Which of 10 crystals that contain strontium has a formation energy of −1.3532 eV/atom, within 0.0600 eV/atom? Candidates were calculated one after another with WC in SIESTA 5.4.2.

Below, the candidates are listed together with their volume per atom, taken from earlier calculations.

<table>
<tr><th>candidate</th><th>structure</th><th>volume per atom (Å³)</th></tr>
<tr><td>Ba2SrCaO8</td><td>Immm</td><td>14.6</td></tr>
<tr><td>SrCdPF</td><td>P4/nmm</td><td>19.5</td></tr>
<tr><td>SrHfNbPbO6</td><td>F-43m</td><td>13.6</td></tr>
<tr><td>Ba2SrHfTi2O9</td><td>P3m1</td><td>12.9</td></tr>
<tr><td>Sr2SO</td><td>R-3m</td><td>21.4</td></tr>
<tr><td>Sr2SnO4</td><td>Cmce</td><td>15.1</td></tr>
<tr><td>BaSrTi2O6</td><td>I4mm</td><td>12.3</td></tr>
<tr><td>SrZr2SnO6</td><td>Pmm2</td><td>14.2</td></tr>
<tr><td>BaSrTiSnO6</td><td>Pmmm</td><td>13.1</td></tr>
<tr><td>SrCaPI</td><td>P4/mmm</td><td>30.2</td></tr>
</table>

Earlier results for crystals that contain strontium show that those with a larger volume per atom mostly have a higher formation energy, and this trend guided the choice of candidates.

For SrHfNbPbO6, the first candidate, the calculated formation energy is −2.8162 eV/atom. Being too low, the value calls for a larger volume per atom. For SrCaPI, with 30.2 Å³, the result is −1.3638 eV/atom. This crystal is therefore the one sought, and the search ended after two runs.